The goal is a change in volume per atom of 9.028 %, within 0.060 %, and the candidates are 11 point defects in crystals that contain selenium. Calculations with rVV10 in the unnamed code are done for one candidate at a time. Previous calculations provide the distance to the site's neighbours for all candidates, summarised here.

```
candidate   crystal structure                      defect  mean distance to neighbours (Å)
Ga3InTeSe3               P3m1  Bi-doped, cell of 32 atoms                           2.7909
SnSe2               CdI2 type  Lu-doped, cell of 27 atoms                           2.8280
Zr2Sn2SeS7               P3m1                    3.57% Br                           2.8471
WSe2                 P6_3/mmc  Rh-doped, cell of 24 atoms                           2.6088
Ge8Se7S                    Pm  As-doped, cell of 32 atoms                           2.5982
MoSe2                P6_3/mmc                      25% La                           2.9678
ZrSn3Se8                 P2/m  Al-doped, cell of 36 atoms                           2.6445
Ga8Se5S3                 P3m1  Ge-doped, cell of 48 atoms                           2.5347
HfSe2               CdI2 type  Pb-doped, cell of 27 atoms                           2.9082
TiMoSe2S2                P3m1   P-doped, cell of 24 atoms                           2.4201
AlSe                   P6_3mc  Br-doped, cell of 48 atoms                           2.6974
```

In earlier results for point defects in crystals that contain selenium, the distance to the site's neighbours and the change in volume per atom mostly rise together, so that a larger distance to the site's neighbours tends to mean a larger change in volume per atom. The candidates are picked with this in mind. The search begins with Ge-doped Ga8Se5S3. Its change in volume per atom is 0.490 %. This is too low, so the next candidate has a larger distance to the site's neighbours: MoSe2 with 25% La, whose distance to the site's neighbours is 2.9678 Å. It gives 9.010 %. This crystal meets the requirement, and the search ends here.